Using PBEsol in VASP, I searched for the pressure at which AlIr (CsCl type) has a change in volume per atom of −1.5 %, within 0.1 %. Calculations are possible at 2, 4, 6 and 8 GPa only, and at no other setting.

My first run was at 2 GPa, and the result is −0.8 %. At the extreme setting used first, the result was too high. I therefore turned to the remaining side and ran 4 GPa, which gives −1.5 %. I accepted this value, since it lies within the tolerance, and made no further runs.